Biaxial strain in the (001) plane as a control on the strain normal to the plane of ZrTaCo4Si4 (Cmmm)

We ask at which biaxial strain in the (001) plane the strain normal to the plane of ZrTaCo4Si4 (Cmmm) reaches -0.616 %, within 0.080 %, and answer this with calculations using r2SCAN in the unnamed plane-wave code. We restrict the runs to -1.6, -0.8, +0.8 and +1.6 %, and no intermediate settings are computed.

The search starts at -0.8 %, where the result is 0.468 %. The value so far is too high. Since a crystal that is stretched in a plane usually gets thinner across it, the search moves to +0.8 %, which gives -0.422 %.

We continue in the same direction to +1.6 %, since the last step did not go far enough. It gives -0.821 %. No available setting meets the target. The target of -0.616 % lies between the results for +0.8 % and +1.6 %, which are neighbours, and +0.8 % comes closest with -0.422 %. Linear interpolation between them places the target near +1.19 %.

The table below lists every run described above, in the order in which it was made.

```
strain (%)  normal strain (%)
-0.8                    0.468
0.8                    -0.422
1.6                    -0.821
```